**Density of states near the Fermi level among crystals that contain vanadium**

The candidates are 15 crystals that contain vanadium. The goal is a density of states near the Fermi level of 0.46 states/eV per atom, within 0.03 states/eV per atom. We calculate the density of states near the Fermi level of one candidate after another, with r2SCAN in GPAW.

Earlier calculations provide the mean nearest-neighbour distance. The table shows it for each candidate.

| candidate | structure | mean nearest-neighbour distance (Å) |
|---|---|---|
| ZrVC2 | C2/m | 2.1768 |
| HfVMo2N4 | Pmm2 | 2.1222 |
| TaVWN3 | Amm2 | 2.1504 |
| NbV3C4 | Cmmm | 2.1003 |
| V3BiSb | R-3m | 2.6857 |
| VC | rock salt | 2.0783 |
| TiVMoSi6 | P2 | 2.5039 |
| V3Pt | Cu3Au type | 2.7034 |
| TaVNi6 | Pmm2 | 2.4641 |
| VWSi3Ge | Cm | 2.5857 |
| NbVSiC | R3m | 2.2209 |
| VCl | rock salt | 2.6751 |
| VPbS3 | cubic perovskite | 2.5228 |
| V7Cu | I4/mmm | 2.5459 |
| VP | P6_3/mmc | 2.3723 |

Among crystals that contain vanadium, earlier results link mean nearest-neighbour distance and density of states near the Fermi level. A larger mean nearest-neighbour distance mostly means a higher density of states near the Fermi level. We pick candidates on that basis.

The calculation for TaVWN3 comes first. It gives a density of states near the Fermi level of 0.41 states/eV per atom. The value is too low. A larger mean nearest-neighbour distance should help, so we try ZrVC2 (2.1768 Å). It gives 0.43 states/eV per atom. This crystal matches the target. The search ends.